### Screening films that contain oxygen for a target ionisation energy

Which of 16 films that contain oxygen has an ionisation energy of 7.0 eV, within 0.1 eV? The ionisation energy is calculated with PBEsol in VASP 6.6.1, one candidate at a time. Earlier calculations give the mean nearest-neighbour distance of each candidate:

| candidate | crystal structure | film | mean nearest-neighbour distance (Å) |
|---|---|---|---|
| Ti2SeO3(101) | – | 10 Å, Se at the surface | 1.9342 |
| La2O3(0001) | P-3m1 | 18.1 Å | 2.4131 |
| ZrTiO4(001) | C2/m | 14.4 Å | 1.9229 |
| HfGeO4(010) | P2_1/m | 5.8 Å | 1.8052 |
| TaVO5(010) | P2_1/m | 7.4 Å | 1.7747 |
| Ba2Bi2Se3O2(010) | C2/m | 8.3 Å | 2.3993 |
| BeO(001) | P4_2/mnm | 9.4 Å | 1.5851 |
| ScGa2InO6(10-10) | P-3m1 | 5.7 Å | 1.9434 |
| Zr3Sn2O10(001) | – | 8 Å, Sn at the surface | 2.0118 |
| Si2N2O(110) | Cmc2_1 | 14.1 Å | 1.6606 |
| SrCaTi2O6(100) | I-42m | 10.8 Å | 1.9765 |
| NaClO3(001) | P2_1/m | 12.4 Å | 1.6999 |
| Al2O3(11-20) | R-3c | 7.2 Å | 1.8221 |
| SrMg4PbC2O2(11-20) | – | 8 Å, Pb at the surface | 2.1141 |
| TiO2(010) | P2_1/c | 9.7 Å | 1.8777 |
| HfO2(110) | I4_1/amd | 7.0 Å | 1.9760 |

Earlier results for films that contain oxygen show that those with a larger mean nearest-neighbour distance mostly have a lower ionisation energy. This guides the choice. For Ba2Bi2Se3O2(010), the first candidate, the ionisation energy is 4.4 eV. Too low. Turning to a smaller mean nearest-neighbour distance, the next candidate is TiO2(010) (1.8777 Å), which gives 4.2 eV. Contrary to the rule of thumb, TiO2(010) takes the result away from the target, showing that mean nearest-neighbour distance is not the whole story. Searching continues. With the value too low, BeO(001) is tried next for its smaller mean nearest-neighbour distance of 1.5851 Å. Result: 7.0 eV. This is the crystal that was looked for. It meets 7.0 eV, and the search needed three runs.